We require a crystal, from 9 crystals of space group Cmmm, whose longitudinal speed of sound is 3.0 km/s (tolerance 0.2 km/s). Each candidate is calculated in turn with MACE at the MACE-MPA-0 level.

For each candidate, the mean nearest-neighbour distance from previous calculations is tabulated below.

```
candidate   mean nearest-neighbour distance (Å)
ZrGeO4                                   1.9578
ScNiPt4                                  2.6155
Ba2Cu3O5                                 2.1034
Al3Cu                                    2.7149
Zr3VN4                                   2.2326
CoMo7                                    2.6845
BaSr2Sn3O9                               2.2228
InCo2Ni                                  2.6374
Ba3Ni                                    3.1055
```

Earlier results for crystals of space group Cmmm show that those with a larger mean nearest-neighbour distance mostly have a lower longitudinal speed of sound. This guides the choice of candidates. ZrGeO4 was calculated first and gives 7.7 km/s. The value exceeds the target. We therefore moved to Al3Cu, whose mean nearest-neighbour distance is larger at 2.7149 Å, and obtained 5.8 km/s. Being too high, this points towards a larger mean nearest-neighbour distance. The candidate Ba3Ni, with a mean nearest-neighbour distance of 3.1055 Å, gives 2.2 km/s. Search closed after three runs. On the results to date and the rule used to guide the search, the required crystal should have a mean nearest-neighbour distance between 2.7149 Å and 3.1055 Å. None of the candidates not yet tried falls within that range. The nearest result was that of Ba3Ni, at 2.2 km/s.